Which biaxial strain in the (0001) plane brings the in-plane stress of WMoS4 (R3m) to a set value

The task is to find the biaxial strain in the (0001) plane at which the in-plane stress of WMoS4 (R3m) reaches -7.7 GPa, within 0.7 GPa. We answer it with PBE+D3(BJ) calculations in VASP. Calculations are available only at -2.4, -1.2, +1.2 and +2.4 %, so the answer has to be chosen from among these settings.

At +1.2 %, the first run gives a value of 3.4 GPa. As the value we have is too high, we use the fact that more stretching needs more tensile stress to decide where to go next. This points to -1.2 %, for which the calculation gives -3.6 GPa. A straight line through the last two runs reaches the target at about -2.6 %. The nearest available setting is -2.4 %, which gives -7.6 GPa. Since this lies within the tolerance of the target value, we stop here, having made three runs in total.